Finding the pressure that gives ZrSi2O6 (C222) a wanted lattice parameter b

The task in this entry is to find the pressure at which the lattice parameter b of ZrSi2O6 (C222) comes to 10.15 Å, with a tolerance of 0.01 Å. I use rigid-ion Morse in LAMMPS. Calculations can be done at 0, 1.5, 3, 4.5 and 6 GPa and at no other settings.

The run at 0 GPa comes first and gives 10.20 Å. Because pressure usually shortens the lattice parameters, a value that is too high tells me which side to search. I choose 3 GPa and obtain 10.09 Å. Drawing a straight line through the two latest results, I expect the target at roughly 1.4 GPa. The nearest setting I can use is 1.5 GPa. It gives 10.15 Å. The result falls inside the tolerance, and I stop the search at this point.